Finding a match for a given effective hole mass in crystals that contain copper

Task: find which of 9 crystals that contain copper has an effective hole mass of 0.22 mₑ, within 0.03 mₑ. The effective hole mass is calculated for one candidate at a time, with r2SCAN in the unnamed plane-wave code.

Earlier calculations give the minimum direct gap of each candidate:

```
candidate,structure,minimum direct gap (eV)
CuBiO2,R-3m,1.5
AlGaCu2Te4,I-4,1.1
Al2CuAsTe2,I-4m2,1.2
CuI,zinc blende,1.7
CuCl,zinc blende,1.0
AlInCu2SeS3,P1,1.0
MgCu2GeTe4,I-42m,0.4
Cu2AgPSe4,I-42m,0.5
Al2CuAuS4,I-4,1.7
```

The choice follows a trend seen in earlier results. For crystals that contain copper, those with a larger minimum direct gap mostly have a larger effective hole mass.

MgCu2GeTe4 is calculated first and gives 0.16 mₑ.

The value falls short. A crystal with a larger minimum direct gap should help. CuCl, at 1.0 eV, gives 1.01 mₑ.

By a straight line through the last two results, the target lies near 0.4 eV in minimum direct gap. Cu2AgPSe4 is closest at 0.5 eV. It gives 0.20 mₑ.

That matches the target of 0.22 mₑ. This is the crystal sought.